The band gap of crystals of three elements and the choice of a candidate

Which of 10 crystals of three elements has a band gap of 0.591 eV, within 0.100 eV? The band gap is calculated with PBE+D3(BJ) in GPAW, one candidate at a time. Structural relaxation had been carried out earlier with PBE, not with the method of these calculations. Known values of the mean atomic mass for the candidates are as follows.

| candidate | structure | mean atomic mass (u) |
|---|---|---|
| RbHg4As3 | P4/mmm | 139 |
| ZnSiO3 | R32 | 28 |
| In3SbP2 | I-4m2 | 88 |
| CuSbS2 | Pnma | 62 |
| Ga2AsP | R3m | 61 |
| Mg3ZnO4 | Cmmm | 25 |
| Al3InAs4 | Amm2 | 62 |
| MgAlAg2 | Heusler | 67 |
| GaInAs2 | R3m | 84 |
| ZnCd2Te3 | P6_3mc | 112 |

Previous calculations on crystals of three elements show a tendency for the band gap to be smaller when the mean atomic mass is higher, and this informs the selection.

The first candidate is Mg3ZnO4, whose band gap comes out as 3.202 eV. Since the result is too high, ZnCd2Te3 is chosen next for its higher mean atomic mass of 112 u. The result is 0.621 eV. This matches the target of 0.591 eV within the tolerance, so the search is complete.